Which strain along [100] under uniaxial stress gives MgPbS2 (Pmmn) the maximum zone-centre phonon frequency without LO shift we want

So for MgPbS2 (Pmmn), we're looking for the strain along [100] under uniaxial stress where the maximum zone-centre phonon frequency without LO shift comes out at 275.5 cm⁻¹, within 0.7 cm⁻¹. The runs are PBEsol, done in VASP. We can't pick any setting we like. We can run at -2, -1, 0, +1 and +2 %, and only there.

Let's begin at 0 %. We get 272.3 cm⁻¹. The value is too low. To see which way it moves, we need a second run. At +2 % it's 265.8 cm⁻¹.

The straight line through the last two results reaches the target near -1.0 %. So next is -1 %, the closest we have. That gives 275.5 cm⁻¹. Close enough to 275.5 cm⁻¹. We can stop.